Which of 11 crystals of space group P3m1 that contain carbon has an effective electron mass of 0.908 mₑ, within 0.020 mₑ? The search answers this by calculating one candidate at a time with PBEsol in CP2K.

The following table gives the minimum direct gap of each candidate. The values come from earlier calculations.

| candidate | minimum direct gap (eV) |
|---|---|
| Si5SnC6 | 2.44 |
| SrHfCO | 1.60 |
| HfSi7C8 | 1.23 |
| ZrSi7C8 | 0.98 |
| ZrSi5C6 | 0.88 |
| Si3PbC4 | 1.62 |
| SrGeCO | 1.42 |
| HfSi5C6 | 1.16 |
| Si3GeC4 | 3.22 |
| HfSiC2 | 1.40 |
| Si5GeC6 | 3.20 |

For crystals of space group P3m1 that contain carbon, earlier results link minimum direct gap and effective electron mass. A higher value of one mostly comes with a lower value of the other. The choice of candidates follows this.

A first calculation for Si3PbC4 yields an effective electron mass of 0.334 mₑ. The value is below the target. The next candidate should have a smaller minimum direct gap. ZrSi7C8 has 0.98 eV, and it gives 0.896 mₑ. The target of 0.908 mₑ is reached within the tolerance. This crystal is the answer, found after two runs.